Here's the question: at which biaxial strain in the (001) plane does the density of TaNO (C2/m) reach 8.35 g/cm³, to within 0.02 g/cm³? We answer it with PET-OMAD-S calculations in UPET. Our options for the calculation are 0, +1, +2 and +3 %. Any answer has to be one of these.

The first run, at 0 %, gives 8.73 g/cm³. With the value too high, and given that stretching a crystal usually lowers its density, the next setting to try is +2 %. It gives 8.48 g/cm³. A linear estimate from the last two runs points to about +3.0 %. Taking the nearest available setting, +3 %, we get 8.35 g/cm³. Here the result is inside the tolerance, and the search is done after three runs.

Putting it all together, this table has each run in sequence, first to last.

| strain (%) | density (g/cm³) |
|---|---|
| 0 | 8.73 |
| 2 | 8.48 |
| 3 | 8.35 |